The refractive index of crystals with the cubic perovskite structure and the choice of a suitable crystal

Among 14 crystals with the cubic perovskite structure, one is sought whose refractive index equals 2.18 within 0.05. The candidates are calculated one after the other with PBEsol in VASP.

The values of minimum direct gap from earlier calculations are collected in the following table.

```
candidate	minimum direct gap (eV)
BaNaF3	6.09
LiSrH3	2.65
SnPbO3	2.47
AlBiO3	1.91
HfGeO3	1.83
YGaO3	3.42
PbTiO3	1.56
MgSnO3	2.06
SrZrO3	3.56
YAlO3	3.40
KCdCl3	2.52
RbZnF3	5.10
KTaO3	2.70
LiTaO3	3.05
```

Among crystals with the cubic perovskite structure, the refractive index has in earlier results mostly fallen as the minimum direct gap rises, and the search is guided accordingly.

1. The search begins with KTaO3. Its refractive index is calculated to be 2.36.
2. To lower the result, the search moves to a larger minimum direct gap: YAlO3, with 3.40 eV, gives 2.16.

The result matches the target of 2.18 within the tolerance, so this crystal is the one looked for, found after two runs.